The question is which of 10 crystals of space group R-3m has a band gap of 1.730 eV, within 0.100 eV. The band gap is calculated for one candidate at a time with r2SCAN+D3(BJ) in the unnamed plane-wave code. The following table shows the volume per atom of the candidates, as obtained in earlier calculations.

```
candidate  volume per atom (Å³)
LiScO2                     12.3
CdBr2                      29.0
Sn6BiAs3                   31.7
MgSc2Se4                   27.2
Sb2Te3                     32.7
Bi2TeSe2                   30.8
GaAlN2                      8.7
LuYSe2F2                   20.3
In2Te3                     30.8
Bi2Se3                     29.0
```

The choice is guided by earlier results for crystals of space group R-3m. In these, crystals with a larger volume per atom mostly have a smaller band gap. Starting with In2Te3, the band gap is 0.000 eV. Below target. The next choice is MgSc2Se4, with a smaller volume per atom of 27.2 Å³, giving 1.747 eV. That matches the target of 1.730 eV, and the search stops after two runs.